### The minimum direct gap of crystals that contain tantalum and a search for a set value

Among 8 crystals that contain tantalum, we look for one with a minimum direct gap of 2.459 eV, to within 0.070 eV. Candidates are calculated one after another with BLYP in SIESTA 5.4.2. The crystal structures had been relaxed with r2SCAN before these calculations.

The table below lists the mean atomic mass of every candidate, known beforehand.

| candidate | mean atomic mass (u) |
|---|---|
| Ba2TaBiO6 (Fm-3m) | 76 |
| Ba2TaAlO6 (Fm-3m) | 58 |
| TaInO4 (P2/c) | 60 |
| TaVO5 (Pnma) | 45 |
| Ba2TaGaO6 (Fm-3m) | 62 |
| Ta2O5 (Cmmm) | 63 |
| TaZn2N3 (Cmc2_1) | 59 |
| Na2TaNbO6 (Fm-3m) | 42 |

For crystals that contain tantalum, earlier results link mean atomic mass and minimum direct gap: where the mean atomic mass is higher, the minimum direct gap is mostly larger. This trend guides the choice.

Starting with Ta2O5, the minimum direct gap comes out as 2.777 eV. Above the target: the next choice is TaZn2N3, with a lower mean atomic mass of 59 u, giving 2.444 eV. This crystal is the one sought, and the search ends.